Finding the biaxial strain in the (0001) plane that gives GaInS2 (P6_3mc) a chosen mean nearest-neighbour distance

The aim is to find the biaxial strain in the (0001) plane at which the mean nearest-neighbour distance of GaInS2 (P6_3mc) reaches 2.4585 Å, within 0.0020 Å. Calculations with r2SCAN+D3(BJ) in VASP 6.6.1 are used to answer this. The choice is limited to -1.5, 0, +1.5 and +3 %, because runs were possible only at these settings.

The search begins at -1.5 %, and the result there is 2.4131 Å. Up to this point the value was too low. It is known that stretching a crystal usually moves its atoms apart, so the search moved to +1.5 % and obtained 2.4421 Å. A straight line through the last two runs reaches the target at about +3.2 %. The nearest available setting is +3 %, which gives 2.4577 Å. This meets the target within the tolerance, which ended the search.